Which strain along [111] under uniaxial stress brings SiO2 (Fd-3m) to the target mean nearest-neighbour distance?

The aim is to find the strain along [111] under uniaxial stress at which SiO2 (Fd-3m) reaches a mean nearest-neighbour distance of 1.602 Å, to within 0.001 Å. We use PBEsol calculations, run in VASP 6.6.1. Calculations are only available at the following settings: -2.4, -1.2, 0, +1.2 and +2.4 %.

To begin with, we calculate at 0 % and get 1.610 Å. The value so far is too high. Since stretching a crystal usually moves its atoms apart, the next setting to try is -1.2 %, which gave 1.605 Å. Following a straight line through the last two runs, the target falls at about -1.9 %. So the next run is at -2.4 %, the nearest available setting, giving 1.601 Å. We have our answer: -2.4 %, with a result of 1.601 Å. That took three runs.